**Finding the biaxial strain in the (0001) plane that gives TiCd2SnO6 (R3) the wanted minimum direct gap**

To find the biaxial strain in the (0001) plane that brings the minimum direct gap of TiCd2SnO6 (R3) to 2.37 eV, within a tolerance of 0.01 eV, a sequence of PBEsol calculations was run with GPAW 26.7.0. Calculations are available only at -2, -1, 0, +1 and +2 %, so the answer has to be drawn from these settings.

At 0 %, the initial calculation yields 2.31 eV. Being too low, the value calls for a second run to find the direction, and at −2 % this yields 2.41 eV. The last two results, joined by a straight line, point to a setting of about −1.2 %. The nearest one, −1 %, gives 2.37 eV. This lies within the tolerance, and the search ended there.